At what pressure does the density of LiZnP (half-Heusler) come to 3.94 g/cm³, give or take 0.03 g/cm³? This search answers the question with PBEsol calculations run in Quantum ESPRESSO. Runs are available at 0, 3, 6 and 12 GPa and at no other settings.

At 0 GPa, the starting point, the calculation yields 3.78 g/cm³. The value obtained so far is too low. Since pressure raises the density, the next run uses 6 GPa, which gives 4.06 g/cm³. From the last two results, a linear estimate places the target at roughly 3.4 GPa. The run at 3 GPa, the nearest available setting, yields 3.93 g/cm³. That is within the tolerance, and the search stops here, after three runs in total.